You wanted to know what pressure brings the lattice parameter c of Zn3Cd2SeS4 (R3m) to 48.79 Å, give or take 0.01 Å. I ran PBEsol calculations in VASP 6.6.1 to find out. The calculations can only be run at 0, 0.5, 1 and 1.5 GPa.

I started at 1.5 GPa, which gave 48.60 Å.
Because pressure usually shortens the lattice parameters, a value that is too low tells you which side of the range to search. I therefore went to 1 GPa and got 48.70 Å.
A linear estimate from the last two points puts the target at roughly 0.55 GPa, so the next run was at 0.5 GPa, the closest available setting, giving 48.79 Å.
That falls within the tolerance, so no further runs were needed.